I wanted to find the share of Si replaced by Ge at which the band gap of SiO2 (P4_12_12) reaches 6.11 eV, within 0.10 eV, using r2SCAN calculations in VASP 6.6.1. Structural relaxation was done separately, with PBE, before these runs. My runs are restricted to a fixed set of settings, namely 0, 25, 50, 75 and 100 %.

I started at 50 % and obtained 4.87 eV.

With the value too low and only one run done, I chose 25 % as a probe. It gave 5.30 eV.

The value moved the right way, but not enough. The next run, at 0 %, gave 6.13 eV.

The result lies within the tolerance of the target, so no further runs are needed.

I estimate by interpolation that exactly 6.11 eV is reached at about 0.6 %.

All of the runs above are summarized in the following table, in chronological order.

```
share replaced (%)  band gap (eV)
50                           4.87
25                           5.30
0                            6.13
```